The aim is to find the biaxial strain in the (111) plane at which the minimum optical phonon frequency of HgPt3 (Cu3Au type) reaches 99 cm⁻¹, to within 1 cm⁻¹. This is determined from calculations with PET-OMAD-S in UPET 0.3.1. Calculations are available only at -0.8, 0, +0.8 and +1.6 %.

Starting at -0.8 %, the result is 104 cm⁻¹. With the first result too high at an end of the range, only one side of the settings was left to try. Setting +0.8 % came next and yielded 99 cm⁻¹. This meets the target within the tolerance, so the search is complete after two runs.